**Picking one of the crystals that contain palladium by its Sommerfeld coefficient**

The goal is a Sommerfeld coefficient of 27.037 mJ/(K²·mol of atoms), within 0.200 mJ/(K²·mol of atoms), among 12 crystals that contain palladium. The candidates are calculated one by one with PBEsol+DMFT in w2dynamics. The crystal structures used here had been relaxed beforehand with r2SCAN. The DMFT results are for the paramagnetic state at 600 K. The table below collects the quasiparticle mass enhancement for every candidate, taken from earlier calculations.

| candidate | mass enhancement |
|---|---|
| SrPdS2O (Cmcm) | 1.14 |
| PdPtTe4 (P-3m1) | 1.01 |
| PdTeSe (P3m1) | 1.02 |
| AuPd (P4/mmm) | 1.06 |
| Ni3Pd (Cu3Au type) | 2.74 |
| TaPdSi (P-62m) | 1.01 |
| Nb3Pd (Cmmm) | 1.11 |
| PdGe (Pnma) | 1.02 |
| Co3CuPd4O8 (R-3m) | 1.36 |
| PdPt3 (Cmmm) | 1.05 |
| GaPd5P (P4/mmm) | 1.03 |
| TaPd2 (I4/mmm) | 1.01 |

To pick candidates, we rely on what earlier results for crystals that contain palladium show: those with a larger quasiparticle mass enhancement mostly also have a larger Sommerfeld coefficient. Starting with SrPdS2O, the Sommerfeld coefficient is 1.688 mJ/(K²·mol of atoms). Below target. A candidate with a larger quasiparticle mass enhancement is taken: Ni3Pd, quasiparticle mass enhancement = 2.74, giving 26.952 mJ/(K²·mol of atoms). This crystal meets the tolerance, and the search closes after two runs.